Finding the biaxial strain in the (001) plane that gives BiVO4 (I4_1/amd) the strain normal to the plane I want

The aim is to locate the biaxial strain in the (001) plane for which the strain normal to the plane of BiVO4 (I4_1/amd) comes to -1.42 % within 0.20 %, using r2SCAN in VASP. Keep in mind that the available settings are limited to -2.4, -1.2, +1.2 and +2.4 %.

The search begins at +1.2 %, which gives -0.73 %.

The value so far is too high, and since a crystal that is stretched in a plane usually gets thinner across it, the next setting to try is +2.4 %, which gives -1.38 %.

That meets the target within the tolerance, so we can stop here.